**How the biaxial strain in the (001) plane can be chosen to give SnO2 (Pbcn) a required volume per atom**

The task is to find the biaxial strain in the (001) plane at which SnO2 (Pbcn) has a volume per atom of 12.02 Å³, allowing a deviation of 0.02 Å³. To do so, we perform calculations with r2SCAN in the unnamed plane-wave code. It should be kept in mind that runs are possible at 0, +0.8, +1.6 and +2.4 % and at no other settings.

To begin with, we try 0 %, and the result is 11.86 Å³.

The value so far is too low. We know that stretching a crystal usually gives it more volume, so the next setting to try is +0.8 %. It gives 11.97 Å³.

We are still short of the target, although the direction is right. We therefore proceed to +1.6 % and find 12.09 Å³.

At this stage we have tried the neighbouring settings +0.8 % and +1.6 %. The target of 12.02 Å³ lies between their results, but neither falls within the tolerance, so the search stops here. The nearest result belongs to +0.8 % and equals 11.97 Å³. A linear estimate places the target at roughly +1.13 %.